Which of the crystals of space group Pmm2 has the density of states near the Fermi level we are after?

Here we search for a density of states near the Fermi level of 0.217 states/eV per atom, within 0.010 states/eV per atom, among 8 crystals of space group Pmm2. Candidates are calculated one at a time with LDA in CP2K 2026.2. The structures used here come from an earlier relaxation with PBE+D3(BJ).

For every candidate, the mean atomic mass is known in advance. Here are the values:

| candidate | mean atomic mass (u) |
|---|---|
| Ni2PBr2Cl | 57.3 |
| InAgSeO | 79.4 |
| AlAgSeO | 57.5 |
| GaAgSeO | 68.1 |
| B4AsN3 | 20.0 |
| In2HSe2I | 85.9 |
| InB3N4 | 25.4 |
| B4SbN3 | 25.9 |

Among crystals of space group Pmm2, earlier results show the density of states near the Fermi level mostly rising with the mean atomic mass: a higher mean atomic mass usually means a higher density of states near the Fermi level. This guides the search.

1. We start with InB3N4. Its density of states near the Fermi level is 0.118 states/eV per atom.
2. The value is too low, so we choose Ni2PBr2Cl, which has a higher mean atomic mass of 57.3 u. The calculation gives 0.416 states/eV per atom.
3. We need a lower result, which points to a lower mean atomic mass. B4SbN3, with 25.9 u, gives 0.285 states/eV per atom.

The search ends here without a hit. The rule that guided it, combined with what we computed, points to a mean atomic mass somewhere from 25.4 u to 25.9 u. There is no untried candidate in that interval, so we stop. For the record, the closest result was the one for B4SbN3, at 0.285 states/eV per atom.